Among 15 point defects in crystals that contain strontium, a crystal with a maximum gap near the Fermi level of 1.03 eV, within 0.07 eV, is sought. Calculations with PBE in Quantum ESPRESSO are carried out for one candidate after another. Earlier calculations provide the change in volume per atom of every candidate. The values are shown below.

```
candidate   crystal structure                                                               defect  change in volume (%)
Sr3Ti2O7               I4/mmm                                                              7.14% N                  0.73
Sr2TiSnO6                I4/m                                           Ag-doped, cell of 40 atoms                 -0.34
SrZrO3       cubic perovskite                                                              4.17% N                  0.50
BaSrHfTiO6              F-43m                                            F-doped, cell of 40 atoms                  0.70
Sr2BrN                   R-3m                                            O-doped, cell of 28 atoms                 -1.06
SrAg4PbO4                  C2                                           Cl-doped, cell of 30 atoms                  5.80
Sr2HfTiO6                I4/m                                           Pb-doped, cell of 30 atoms                  0.33
Ba2SrO3                 P-3m1                                                             12.5% La                 -2.09
Ba2SrZr3O9              P-3m1                                           La-doped, cell of 30 atoms                 -0.36
SrAgSeF                P4/nmm                                                             12.5% As                  0.20
SrZrNb2O8                  C2                                                             6.25% As                 13.19
BaSr2Ti3O9              P-3m1                                           Cl-doped, cell of 30 atoms                  4.39
SrTi2PbO6                Pmm2                                                              8.33% N                  1.11
BaSrTi2O6                P4mm                                            P-doped, cell of 40 atoms                  5.17
KSrCO3F                  Amm2  Bi-doped, +2% biaxial strain in the (11-20) plane, cell of 28 atoms                 -0.80
```

In the earlier results for point defects in crystals that contain strontium, the maximum gap near the Fermi level was mostly smaller for crystals whose change in volume per atom is larger. This trend guided the order in which candidates were examined. The first candidate is Pb-doped Sr2HfTiO6, and its maximum gap near the Fermi level comes out as 2.66 eV. Since the value is too high, a candidate with a larger change in volume per atom is chosen. Cl-doped SrAg4PbO4 (5.80 %) gives 1.49 eV. The last value lies above the target. Moving to a larger change in volume per atom, SrZrNb2O8 with 6.25% As (13.19 %) is calculated, and 1.06 eV is obtained. The target 1.03 eV is thereby met, so this crystal was taken as the one looked for.